### Determination of the biaxial strain in the (110) plane at which LuNi2B2C (I4/mmm) attains a given volume per atom

Calculations with PET-OMAD-S in UPET are used to determine the biaxial strain in the (110) plane at which the volume per atom of LuNi2B2C (I4/mmm) equals 10.616 Å³, within 0.030 Å³. The settings at which a calculation may be performed are restricted to 0, +1.2, +2.4 and +3.6 %.

First, the calculation is carried out at 0 %. The result is 10.274 Å³. The next setting is fixed by the observation that stretching a crystal usually gives it more volume. As the present value is too low, the run is made at +2.4 %. It gives 10.630 Å³. The required value, 10.616 Å³, is reproduced within the tolerance, and the search is concluded.